## On the share of P replaced by As required for a chosen effective hole mass in Ca2PI (R-3m)

The aim is to find the share of P replaced by As at which Ca2PI (R-3m) has an effective hole mass of 0.531 mₑ, to within 0.005 mₑ. Each run uses LDA in Quantum ESPRESSO. The structures used here are those obtained by relaxation with PBEsol. Results can be obtained at 0, 33.3, 66.7 and 100 %, but not at intermediate settings.

Run one is made at 0 % and gives 0.628 mₑ.

A value too high at the extreme setting leaves settings on one side only. Of these, 33.3 % comes next. Its result is 0.601 mₑ.

The direction was right and the step too short. At 66.7 %, further on, the value is 0.569 mₑ.

Since the last change fell short of the target, the search goes further, to 100 %. It yields 0.534 mₑ.

This meets the tolerance. The search is complete.